Reaching a target longitudinal speed of sound in SiGe (zinc blende) by adjusting the share of Si replaced by Sn

We seek the share of Si replaced by Sn at which SiGe (zinc blende) has a longitudinal speed of sound of 3.866 km/s, to within 0.100 km/s. The answer comes from PET-OMat-S calculations run in UPET. No settings other than 0, 25, 50, 75 and 100 % can be run.

At 25 %, the first calculation gives 5.301 km/s. The value so far exceeds the target. To find the direction, a second run is made at 75 %, which gives 4.248 km/s. A linear estimate from the last two results points to about 93 %. The closest setting that can be used is 100 %. It yields 3.868 km/s. The run at 100 % meets the target with a value of 3.868 km/s. This required three runs in total.